The aim is to find the biaxial strain in the (0001) plane at which CuAuSn2 (R3) has a volume per atom of 21.392 Å³, to within 0.060 Å³. Each run uses r2SCAN in GPAW 26.7.0. The accessible settings are limited to -1, 0, +1 and +2 %.

The first run, at +2 %, gives 21.498 Å³. The value so far is too high. Since stretching a crystal usually gives it more volume, the next setting is 0 %. It gives 20.907 Å³.

Since the target falls between the values at 0 % and +2 %, +1 % is tried next. It gives 21.196 Å³. The target of 21.392 Å³ falls between the results of the neighbouring settings +1 % and +2 %. Both results lie outside the tolerance, so no setting is found. Of the two, +2 % comes closest, with 21.498 Å³. Interpolating linearly gives about +1.6 %.

For reference, the runs are tabulated below in the sequence in which they were carried out.

```
strain (%)  volume per atom (Å³)
2                         21.498
0                         20.907
1                         21.196
```